Among 15 crystals that contain bromine, a transverse speed of sound of 1.42 km/s (tolerance 0.05 km/s) is sought. Each candidate is calculated in turn with PBEsol using GPAW 26.7.0.

The mean atomic mass of each candidate is already known and is listed below.

| candidate | structure | mean atomic mass (u) |
|---|---|---|
| RbSn2AsBr2 | P-6m2 | 92.9 |
| TiBr2 | fluorite | 69.2 |
| CsRbCd2Br6 | Fm-3m | 92.3 |
| Na4Br3Cl | Pm-3m | 45.9 |
| CsPbBr2Cl | P4/mmm | 107.1 |
| InBr | CsCl type | 97.4 |
| CsCdBr3 | cubic perovskite | 97.0 |
| Cu2BrCl | P-4m2 | 60.6 |
| Cs4IBr3 | Pm-3m | 112.3 |
| LiCrPBr | P3m1 | 42.5 |
| In2IBr | Amm2 | 109.1 |
| KBr | rock salt | 59.5 |
| Cs2BrCl | Heusler | 95.3 |
| Li2CuBr3 | P-3m1 | 52.9 |
| Ca2AsBr | R-3m | 58.7 |

For crystals that contain bromine, previous results link a higher mean atomic mass to a lower transverse speed of sound in most cases, which informs the next choice.

1. Starting with CsRbCd2Br6 gives a transverse speed of sound of 1.68 km/s.
2. Too high. The next choice is CsPbBr2Cl, whose mean atomic mass is higher at 107.1 u. It yields 1.42 km/s.

This is the crystal sought, and the search ends.